**Log: volume per atom of SiSnPbC (P3m1) as a function of pressure**

I want to find the pressure at which the volume per atom of SiSnPbC (P3m1) reaches 19.266 Å³, within 0.090 Å³, using rev-vdW-DF2 calculations in VASP. For this, I am restricted to runs at 0, 2, 4 and 8 GPa.

First setting tried: 0 GPa. Result: 20.270 Å³. Result is too high. From physics, pressure lowers the volume per atom. Next I ran 2 GPa, and it gave 19.727 Å³. Drawing a straight line through the last two points puts the target near 3.7 GPa. At 4 GPa, the nearest available, the result is 19.262 Å³. This is within tolerance, so the search ends after three runs.